Matching a wanted maximum zone-centre phonon frequency without LO shift within crystals of space group I4/mmm that contain sulfur

There are 10 candidates, all crystals of space group I4/mmm that contain sulfur. The goal is a maximum zone-centre phonon frequency without LO shift of 356.66 cm⁻¹, with a tolerance of 10.00 cm⁻¹. Calculations use PET-MAD-S 1.6 in UPET, one crystal at a time.

The volume per atom of every candidate is known from earlier calculations. It is listed below.

| candidate | volume per atom (Å³) |
|---|---|
| Hg5Te4S | 27.264 |
| Mg4PbS5 | 19.887 |
| Bi2SO2 | 17.688 |
| ThGeS | 22.434 |
| Sb2TeS2 | 25.621 |
| SrLi2Ta2S7 | 20.080 |
| In2TeS2 | 24.235 |
| ZnSn3Se2S2 | 24.014 |
| Ge5Te4S | 25.442 |
| Sn5Te4S | 31.103 |

For crystals of space group I4/mmm that contain sulfur, volume per atom and maximum zone-centre phonon frequency without LO shift tend to move in opposite directions. Earlier results show a larger volume per atom mostly paired with a lower maximum zone-centre phonon frequency without LO shift. This steers the choice.

1. Ge5Te4S is calculated first. It gives 186.54 cm⁻¹.
2. This undershoots. The search turns to Mg4PbS5, whose volume per atom is smaller at 19.887 Å³. The result is 355.45 cm⁻¹.

This is the crystal sought. The search ends.